## Choosing among films with (010) faces by their ionisation energies

Among 11 films with (010) faces, we look for one with an ionisation energy within 0.080 eV of 7.330 eV. Calculations with HSE06 in VASP are run for one candidate at a time. The geometry of each crystal was taken from a previous relaxation with PBE.

The band gap of the candidates, from earlier calculations, is as follows.

```
candidate         crystal structure    film  band gap (eV)
In3AsP2(010)                   Imm2  12.8 Å           1.42
SrCO3(010)                     Pnma  10.3 Å           5.20
Al3SbAsP(010)                  Imm2   6.2 Å           0.45
Al2Ga2InAs5(010)                 Cm   4.1 Å           2.39
AlGa2SbAs2(010)                  Cm   4.2 Å           2.24
Ba2LaNbO6(010)                 C2/m  12.3 Å           3.65
HfPbS3(010)                    Pnma   5.7 Å           2.60
LaBO3(010)                   P2_1/m  10.3 Å           5.49
KScBr4(010)                    Cmmm   5.3 Å           4.05
Pb5TeS4(010)                   C2/m   6.5 Å           0.72
Ge2TeS(010)                      Cm   8.1 Å           1.49
```

Among films with (010) faces, a larger band gap mostly goes with a higher ionisation energy, according to earlier results. We use this to choose the next candidate.

1. The search starts with Pb5TeS4(010), which gives 4.804 eV.
2. Too low. A larger band gap should help, so the next candidate is LaBO3(010), with a band gap of 5.49 eV. It gives 7.492 eV.
3. A straight line through the last two results puts the target at a band gap of about 5.20 eV. Among the remaining candidates, SrCO3(010) comes nearest, with 5.20 eV, and gives 7.276 eV.

The search is therefore complete after three runs, and this crystal is the answer.